Which of 13 crystals of space group C2 that contain phosphorus has a band gap of 1.356 eV, within 0.080 eV? To answer this, I calculated the band gap of one candidate after another with PBEsol in GPAW 26.7.0. Prior to these calculations, the crystal structures were relaxed with PBE.

Each candidate's mean atomic mass is known in advance, as shown in the table below.

\begin{tabular}{lr}
\hline
candidate & mean atomic mass (u) \\
\hline
NaFeP2S7 & 33 \\
Sb2AsPO8 & 40 \\
TaNb3P4 & 73 \\
Ta3NbP4 & 95 \\
Ga6AsP5 & 54 \\
In6SbAsP4 & 84 \\
NaCrP2S7 & 33 \\
Zn2GeP2Br2 & 61 \\
NaGaP2S7 & 34 \\
Al6Sb2AsP3 & 48 \\
Zn2GeP2I2 & 74 \\
TaNbP2 & 84 \\
Al2Ga3In3P8 & 53 \\
\hline
\end{tabular}

In earlier results for crystals of space group C2 that contain phosphorus, the ones whose mean atomic mass is higher mostly have a band gap that is smaller. This trend, which I apply only within crystals of space group C2 that contain phosphorus, guided the choice. For the first candidate, TaNbP2, the calculation gives 0.000 eV. To raise the result, I turned to Ga6AsP5, which has a lower mean atomic mass of 54 u. Its result is 1.314 eV. That is within the tolerance of the target, and I stopped the search at this crystal.